This search runs through 14 crystals of three elements one by one. It stops at a minimum direct gap of 2.937 eV, within 0.100 eV. All calculations use LDA in PySCF. The structures were relaxed beforehand with PBE. For every candidate, the mean atomic mass is already known:

\begin{tabular}{lrr}
\hline
candidate & structure & mean atomic mass (u) \\
\hline
TaAsO4 & Cmmm & 53 \\
RbBrO3 & R3m & 43 \\
Li8HfO6 & R-3 & 22 \\
CaHfO3 & cubic perovskite & 53 \\
BaTiO3 & Amm2 & 47 \\
Cd4Se3S & P-43m & 90 \\
AlInAs2 & R3m & 73 \\
TaBiO4 & Cmmm & 76 \\
CsPbBr3 & I4/mcm & 116 \\
Si7SnC8 & P3m1 & 26 \\
AlAgSe2 & I-42d & 73 \\
In2SeS & Pmn2\_1 & 85 \\
K2IBr & P4/mmm & 71 \\
ZnCd3Se4 & P-43m & 90 \\
\hline
\end{tabular}

The choice is guided by earlier results for crystals of three elements. There, a higher mean atomic mass usually means a smaller minimum direct gap.

The search starts with CaHfO3. The result is 3.935 eV. That is too high. The next candidate has a higher mean atomic mass: K2IBr, at 71 u. It gives 3.004 eV. This is the crystal sought. The search ends.